**A wanted maximum atomic spin moment among films that contain manganese**

Question: which of 10 films that contain manganese reaches a maximum atomic spin moment of 3.850 μB, within 0.070 μB? Candidates are taken one by one and calculated with AM05 in SIESTA 5.4.2. All structures used here come from an earlier relaxation with PBEsol.

The table below collects the density of states near the Fermi level for every candidate, as found in earlier calculations.

| candidate | crystal structure | film | DOS within 0.2 eV of the Fermi level (states/eV per atom) |
|---|---|---|---|
| MnCo2Ni2CuPt2(110) | – | 8 Å, Cu at the surface | 1.2 |
| MnInNi2(110) | Heusler | 4.2 Å | 0.7 |
| NbMnO4(100) | I-4m2 | 7.8 Å | 0.2 |
| MnCo(001) | – | 8 Å, Mn at the surface | 2.0 |
| MnFeTe2(10-10) | P-3m1 | 3.5 Å | 1.2 |
| MnCo2Ni2Pt2W(110) | – | 8 Å, W at the surface | 1.2 |
| MnNiTe2(11-20) | R-3m | 5.7 Å | 0.5 |
| RbMnTe2(100) | I-4m2 | 8.6 Å | 0.4 |
| MnCoNiPt(110) | – | 8 Å, Mn at the surface | 1.2 |
| Mn2AsP(010) | Pmc2_1 | 17.7 Å | 0.6 |

The choice is guided by a trend seen earlier for films that contain manganese. Those with a higher density of states near the Fermi level mostly show a smaller maximum atomic spin moment. We start with RbMnTe2(100). Its maximum atomic spin moment comes out as 4.207 μB. That is above the target, so the next candidate has a higher density of states near the Fermi level: MnInNi2(110), at 0.7 states/eV per atom. It gives 3.820 μB. That matches the target 3.850 μB within the tolerance, and the search ends after two runs.